At which biaxial strain in the (0001) plane does the strain normal to the plane of HfSnSe3S (P3m1) reach -0.82 %, within 0.20 %? We answer this with PBE+D3(BJ) calculations in VASP 6.6.1. You can only run the calculation at the following settings: -3, -1.5, +1.5 and +3 %.

The first run, at +3 %, gives -1.84 %. So far the value is too low. Since a crystal that is stretched in a plane usually gets thinner across it, the next run uses -1.5 %, which gives 0.82 %.

Fitting a straight line through the last two runs gives about +1.3 % for the target. The next run is therefore at +1.5 %, the nearest available setting, and gives -0.88 %. This is within the tolerance, so the search ends here.